### Selecting from crystals that contain silver by maximum zone-centre phonon frequency without LO shift

Which of 11 crystals that contain silver has a maximum zone-centre phonon frequency without LO shift of 146.53 cm⁻¹, within 8.00 cm⁻¹? We calculate the maximum zone-centre phonon frequency without LO shift one candidate at a time with LDA in CP2K 2026.2.

For each candidate, the mean atomic mass is already known:

```
candidate             mean atomic mass (u)
Ti2InAg (P4mm)                          80
AgInTe2 (P-42_1m)                      119
GaAgO2 (R-3m)                           52
InAgSb2 (P-6m2)                        117
Cu2AgSn (P-6m2)                         88
AlGaAg2Se4 (I-4)                        79
ScAgI4 (P2/m)                          110
Ti2Ag (I4/mmm)                          68
Ag3Hg (Cu3Au type)                     131
Ag2Sn (antifluorite)                   111
AgSbI4 (P3m1)                          123
```

To choose candidates, we use a trend from earlier results: among crystals that contain silver, a higher mean atomic mass mostly comes with a lower maximum zone-centre phonon frequency without LO shift. First we compute AlGaAg2Se4 and find a maximum zone-centre phonon frequency without LO shift of 348.31 cm⁻¹. The result exceeds the target. Next comes Ag2Sn, whose mean atomic mass is higher at 111 u, and it yields 159.77 cm⁻¹. We need a higher mean atomic mass and take InAgSb2, with 117 u. It returns 150.52 cm⁻¹. That matches the target 146.53 cm⁻¹ within the tolerance, and the search stops at this crystal after three runs.